Calculations with MACE 0.3.16 at the MACE-MPA-0 level are applied to 14 crystals of space group P3m1, one at a time, to find a crystal whose maximum zone-centre phonon frequency without LO shift is 408.3 cm⁻¹ within 30.0 cm⁻¹.

The table below lists the mean nearest-neighbour distance of each candidate, taken from earlier calculations.

```
candidate  mean nearest-neighbour distance (Å)
SrGaSnH                                  2.192
Mg4SiSnO8                                1.881
Cd2TeSe                                  2.750
Ti2MnCN2                                 2.060
Al3NiPt4                                 2.529
SnPb2SeS2                                2.984
YAlAs2                                   2.545
LaEuO3                                   2.400
Mo2Si3C5                                 1.916
In2BN3                                   1.862
Ti5NbC3N3                                2.144
Ta3Nb4WC4                                2.182
Nb3Al3C4                                 2.130
Cd6TeSe4S                                2.687
```

For crystals of space group P3m1, earlier results show that the mean nearest-neighbour distance and the maximum zone-centre phonon frequency without LO shift mostly move in opposite directions, with a larger mean nearest-neighbour distance usually coinciding with a lower maximum zone-centre phonon frequency without LO shift, and the search made use of this.

1. The first calculation, for Ti5NbC3N3, returns 653.2 cm⁻¹.
2. As the result exceeds the target, the search turns to a crystal with a larger mean nearest-neighbour distance, namely LaEuO3 (2.400 Å), and obtains 418.2 cm⁻¹.

This value matches the target of 408.3 cm⁻¹ within the tolerance, so this crystal is the one sought.